The question addressed here is at which strain along [110] under uniaxial stress the volume per atom of Na4SnS4 (P-42_1c) reaches 23.59 Å³, within 0.03 Å³, and it is answered by PET-OMAD-S calculations in UPET. Calculations are available only at -2, -1, 0, +1 and +2 %, so the answer can be given only in terms of these settings.

The search begins at +2 %, where the calculation yields 23.73 Å³. The value obtained so far is too high, and since stretching a crystal usually gives it more volume, the next run was placed at 0 %, which gave 23.46 Å³.

A linear estimate from the two latest runs gives about +1.0 % for the target, and the nearest available setting, +1 %, produces 23.59 Å³. This lies within the tolerance of the target, and the search therefore ends here.